Here, 14 crystals that contain barium are candidates, and the task is to find one whose maximum zone-centre phonon frequency without LO shift is 774 cm⁻¹, within 20 cm⁻¹. Maximum zone-centre phonon frequency without LO shift is calculated for each in turn with MACE-MPA-0 in MACE. The table below lists the bulk modulus of each candidate, taken from earlier calculations.

| candidate | structure | bulk modulus (GPa) |
|---|---|---|
| Ba3LaPb2 | Immm | 22.0 |
| Ba3CaN2O | P4/mmm | 48.7 |
| BaPbO2 | R-3m | 38.7 |
| Ba4TaGaO8 | C2/m | 97.0 |
| BaNa2S2 | P-3m1 | 36.0 |
| BaZrHfSnO6 | R3m | 129.9 |
| BaSc2SnO6 | R3 | 124.6 |
| Ba2Sr2Si5Sn3 | Cm | 44.8 |
| BaSr2Nb3O9 | P4/mmm | 165.9 |
| BaZr2SnO6 | Cmcm | 130.3 |
| Ba2ZrHfN4 | P4mm | 107.2 |
| Ba3ZnP2Se | P4/mmm | 38.7 |
| BaSrHf2O6 | Cmmm | 153.7 |
| BaAu2PbO4 | C2/m | 46.2 |

The choice is guided by earlier results for crystals that contain barium: those with a higher bulk modulus mostly have a higher maximum zone-centre phonon frequency without LO shift.

The search begins with BaSc2SnO6, which gives 640 cm⁻¹.

Since the result is too low, BaSrHf2O6 is chosen for its higher bulk modulus (153.7 GPa). It gives 760 cm⁻¹.

This is within the tolerance of the target, so this crystal is the one sought.